The aim is to find which of 12 crystals of space group P3m1 has an elastic constant C11 of 273.5 GPa, within 20.0 GPa. The elastic constant C11 is calculated with MACE-MPA-0 in MACE, one candidate at a time. From earlier calculations, the mean nearest-neighbour distance is known for every candidate. The values are shown below.

| candidate | mean nearest-neighbour distance (Å) |
|---|---|
| TiSnS | 2.582 |
| HfTi2CN2 | 2.167 |
| ScAl5N6 | 1.924 |
| EuAl2GaAs | 2.669 |
| Zn3TeSeS | 2.455 |
| CoNi3SiGe | 2.344 |
| Ta3Nb5N8 | 2.222 |
| ScInO3 | 2.140 |
| AlNiRh | 2.474 |
| Al2GaSbP2 | 2.422 |
| ZrSi3Ge2C2 | 2.148 |
| LaLuY2O6 | 2.308 |

For crystals of space group P3m1, earlier results show a general trend: where the mean nearest-neighbour distance is larger, the elastic constant C11 is mostly lower. This trend guides the choice.

The search begins with Zn3TeSeS, and the calculation gives 85.4 GPa.

This is too low, so the next candidate should have a smaller mean nearest-neighbour distance: Ta3Nb5N8, with 2.222 Å. It gives 665.1 GPa.

From the last two results, a linear estimate puts the target at a mean nearest-neighbour distance of about 2.379 Å. The best match among the remaining candidates is CoNi3SiGe, with 2.344 Å. It gives 287.6 GPa.

That result is within the tolerance, so this is the crystal that was sought.